**Locating the biaxial strain in the (100) plane at which AuRuGe2 (Pmn2_1) reaches a target in-plane stress**

The question is which biaxial strain in the (100) plane brings the in-plane stress of AuRuGe2 (Pmn2_1) to 2.01 GPa, within 0.20 GPa. Calculations with PET-MAD-S 1.6 in UPET answer it. The available settings are limited to -2, -1, +1 and +2 %.

Starting at -1 %, the calculation gives -1.68 GPa. The last result was too low. Given that more stretching needs more tensile stress, +2 % is chosen next. It yields 2.50 GPa.

The results at -1 % and +2 % enclose the target, so +1 %, which lies between them, is tried next. Result: 1.48 GPa. The search stops with no accepted setting. The results for +1 % and +2 %, which are neighbouring settings, enclose the target of 2.01 GPa, but both miss the tolerance. +2 % gives the nearest value, 2.50 GPa. A linear estimate places the target near +1.5 %.